# Identification of a crystal with a specified maximum zone-centre phonon frequency without LO shift among crystals of space group P4/mmm

Among 10 crystals of space group P4/mmm, a crystal with a maximum zone-centre phonon frequency without LO shift of 618 cm⁻¹ (tolerance 20 cm⁻¹) was sought. Each candidate was calculated in turn with MACE-MPA-0 in MACE. The table below records the mean nearest-neighbour distance of each candidate, as obtained in earlier calculations.

```json
[
  {"candidate": "TaRuPb2O6", "mean nearest-neighbour distance (Å)": 2.14},
  {"candidate": "KZr2BiO6", "mean nearest-neighbour distance (Å)": 2.25},
  {"candidate": "BaSrGe2O6", "mean nearest-neighbour distance (Å)": 2.10},
  {"candidate": "CoMoSi2", "mean nearest-neighbour distance (Å)": 2.47},
  {"candidate": "Sc8Te3SO8", "mean nearest-neighbour distance (Å)": 2.31},
  {"candidate": "NiPdSi4", "mean nearest-neighbour distance (Å)": 2.39},
  {"candidate": "LaLuGa2O6", "mean nearest-neighbour distance (Å)": 2.08},
  {"candidate": "TiAg3", "mean nearest-neighbour distance (Å)": 2.91},
  {"candidate": "Ru2Pb2O5", "mean nearest-neighbour distance (Å)": 2.16},
  {"candidate": "Al3FeCo4", "mean nearest-neighbour distance (Å)": 2.46}
]
```

Earlier results for crystals of space group P4/mmm showed that those with a larger mean nearest-neighbour distance mostly had a lower maximum zone-centre phonon frequency without LO shift. This trend was used to choose the next candidate. The search started with TiAg3, which gave 190 cm⁻¹. The value was below the target. NiPdSi4 followed, with a smaller mean nearest-neighbour distance of 2.39 Å, and yielded 304 cm⁻¹. Too low. The next candidate, LaLuGa2O6, had a smaller mean nearest-neighbour distance (2.08 Å) and gave 763 cm⁻¹. Drawing a straight line through the last two points gave a mean nearest-neighbour distance of about 2.18 Å. Ru2Pb2O5, with 2.16 Å, was nearest among those left and yielded 613 cm⁻¹. This crystal fulfilled the target, 618 cm⁻¹, and the search ended after four runs.